Calculations with PBE in GPAW with local orbitals are used to track down the thickness of a film with (001) faces at which the surface energy of HfC (rock salt) comes to 1.858 J/m², allowing a margin of 0.007 J/m². Runs are available at 4.7, 7, 9.3 and 11.6 Å and at no other settings.

At 11.6 Å, the opening run comes out at 1.816 J/m². The search began at the edge of the range, where the result turned out too low. That narrowed the options to settings on one side only, and the following run, with 7 Å, gives 1.857 J/m². This result is close enough to the target of 1.858 J/m², and the search stops.